**Search among crystals that contain tungsten for a prescribed shear modulus**

Which of 10 crystals that contain tungsten has a shear modulus of 130 GPa within 3 GPa? To answer this, the shear modulus was calculated candidate by candidate using PET-OMat-S in UPET.

Values of the volume per atom from earlier calculations are collected below for all candidates.

| candidate | structure | volume per atom (Å³) |
|---|---|---|
| Cd3WN4 | Pmn2_1 | 15.850 |
| Zr2VMn4W | R-3m | 14.281 |
| HfVW2Si4 | Pmm2 | 15.332 |
| WMoN2 | Cm | 10.118 |
| IrRuW2O8 | Cmm2 | 11.495 |
| ZrHf2WN4 | P2/m | 11.386 |
| ZrHfW2Si4 | Pm | 15.778 |
| TiCuW | P4/nmm | 14.790 |
| Ta5Nb2WC6 | Pm | 12.360 |
| Ru2W | P-3m1 | 14.907 |

For crystals that contain tungsten, earlier results indicate that the shear modulus tends to be lower when the volume per atom is larger. This was used to select the next candidate.

The first candidate is Cd3WN4, with a shear modulus of 37 GPa.

The result is too low. The next candidate, Ta5Nb2WC6, has a smaller volume per atom (12.360 Å³) and gives 106 GPa.

Connecting the last two results by a straight line gives a volume per atom of about 11.146 Å³ for the target. The next candidate, ZrHf2WN4 (11.386 Å³), gives 112 GPa.

This is below the target, so a crystal with a smaller volume per atom was chosen next: WMoN2, whose volume per atom is 10.118 Å³. It gives 221 GPa.

The search was stopped after four runs. According to the results so far and the rule used to select candidates, the sought crystal should have a volume per atom in the range 10.118 Å³ to 11.386 Å³. No untried candidate lies in this range, and the closest value obtained was 112 GPa, for ZrHf2WN4.